Which pressure gives TiBiO3 (cubic perovskite) the wanted density

To find the pressure that gives TiBiO3 (cubic perovskite) a density of 8.311 g/cm³ within 0.020 g/cm³, I ran r2SCAN calculations in VASP. Runs are possible only at 0, 2, 4 and 8 GPa.

The first setting is 0 GPa. The result is 8.259 g/cm³.

The value so far is too low. Since pressure raises the density, the next run was 2 GPa, which gave 8.343 g/cm³. There is no setting that meets 8.311 g/cm³ within the tolerance. The results for the neighbouring settings 0 GPa and 2 GPa lie on either side of it, and neither is close enough. 2 GPa is the closer one, at 8.343 g/cm³. Joining the two results with a straight line gives about 1.2 GPa for the target.